Which of 12 crystals that contain tellurium has a shear modulus of 5.78 GPa, within 0.40 GPa? Candidates were calculated one at a time using SevenNet-l3i5 in SevenNet. Earlier calculations had given the following values of volume per atom for the candidates.

\begin{tabular}{lr}
\hline
candidate & volume per atom (Å³) \\
\hline
Zn6Te4SeS (P3) & 26.96 \\
Zn3Te2Se (Cmc2\_1) & 27.55 \\
Na2TeO4 (Fddd) & 16.17 \\
Cd5Te2SeS2 (R3m) & 30.74 \\
Ge3SnTe2Se2 (Pm) & 27.47 \\
Ga3In3TeSe5 (Pm) & 25.23 \\
BiSbTe3 (Immm) & 33.65 \\
In2SnTe (I-42d) & 38.64 \\
ZnCd4HgTe3Se3 (Cm) & 32.10 \\
ZrCrAgTe4 (P2/m) & 28.47 \\
MgTe (wurtzite) & 34.53 \\
Zn4Te2SeS (Amm2) & 25.64 \\
\hline
\end{tabular}

Among crystals that contain tellurium, earlier data showed volume per atom and shear modulus mostly moving in opposite directions: a larger volume per atom usually meant a lower shear modulus. Candidates were picked accordingly. The first candidate was MgTe, with a shear modulus of 10.85 GPa. Since the value exceeded the target, In2SnTe was chosen for its larger volume per atom of 38.64 Å³. The result was 5.82 GPa. The result met the target of 5.78 GPa within the tolerance, so this was the crystal being sought.